Target: electron affinity of 4.19 eV, tolerance 0.03 eV. Candidates: 12 films that contain phosphorus. Method: PBE. Program: GPAW 26.7.0. Calculations are made one candidate at a time. The crystal structures were relaxed beforehand with PBEsol.

Table: band gap of each candidate, taken from earlier calculations.

```
candidate       crystal structure    film  band gap (eV)
Ga2AsP(11-20)                P3m1   9.8 Å           1.40
GaIn2P3(100)                I-4m2   6.1 Å           0.43
GaInAsP(010)                   Cm  10.2 Å           0.96
Al2GaAs2P(100)               Imm2   7.9 Å           1.11
GaAlP2(100)                Pmn2_1   5.8 Å           1.18
Al2GaAsP2(010)               Imm2  11.7 Å           1.02
AlInAsP(010)                   Pm  14.3 Å           0.92
AlGa5P6(010)                   Cm  17.3 Å           1.06
AlB3As2P2(010)                 Cm   6.8 Å           0.37
Ga5As3P2(100)                Imm2   7.9 Å           1.13
Al3AsP2(010)                 Imm2  11.8 Å           1.04
Ga3AsP2(11-20)               P3m1   7.8 Å           1.13
```

Earlier results for films that contain phosphorus show that those with a larger band gap mostly have a smaller electron affinity. This guides the choice of candidates.

Run 1, Ga2AsP(11-20): 3.85 eV. To raise the result, Al3AsP2(010) is chosen, whose band gap is smaller (1.04 eV). Its value is 4.34 eV. The value is too high. Ga5As3P2(100), with its larger band gap of 1.13 eV, is calculated next and yields 3.91 eV. A straight line through the last two results puts the target at a band gap of about 1.07 eV. Of the remaining candidates, AlGa5P6(010) (1.06 eV) comes nearest. It gives 4.34 eV. From a linear estimate, the target corresponds to a band gap near 1.08 eV. Al2GaAs2P(100), with 1.11 eV, is the nearest remaining choice and gives 4.21 eV. The search is complete: the crystal sought has been identified after five runs.